Pressure as a handle on the volume per atom of Sr (fcc)

The question is at which pressure the volume per atom of Sr (fcc) reaches 49.97 Å³, within 0.30 Å³. I answered it with PET-OMAD-S calculations in UPET. Runs are limited to 0, 0.5, 1 and 1.5 GPa, and no other settings are available.

The first setting tried is 1 GPa, which gives 48.11 Å³. As the value is too low and pressure lowers the volume per atom, the search shifts to 0 GPa. That run gave 51.97 Å³. From the last two runs, a linear estimate gives about 0.52 GPa. The next run is at 0.5 GPa, the closest setting available, and it gives 49.90 Å³. This one is inside the tolerance, which ends the search.